Question: which of 13 crystals of space group P1 has a formation energy of -1.5584 eV/atom, within 0.0700 eV/atom? The formation energy is calculated with PBE+D3(BJ) in GPAW, one candidate at a time. The volume per atom of every candidate is known from earlier calculations and listed below.

```
candidate     volume per atom (Å³)
Se5S4                       23.587
NbWMoS6                     17.441
TaNbW2S8                    17.812
ZrBr3Cl                     31.113
Si2Se3S                     26.169
HfTiBr5Cl3                  29.159
ZrHfBr3Cl5                  29.364
YTaBr3Cl5                   29.798
AlGa6InAs4P4                22.397
GaIn3Se4                    24.964
TaNbBr5Cl3                  27.093
YTaBr7Cl                    32.025
SeS                         23.445
```

Earlier results for crystals of space group P1 show that a larger volume per atom mostly goes with a lower formation energy, which guides the choice.

First up is SeS, at -0.0219 eV/atom. The result is too high. Next comes YTaBr7Cl, whose volume per atom is larger (32.025 Å³). It gives -1.5413 eV/atom. That matches the target of -1.5584 eV/atom, so this is the crystal sought, found after two runs.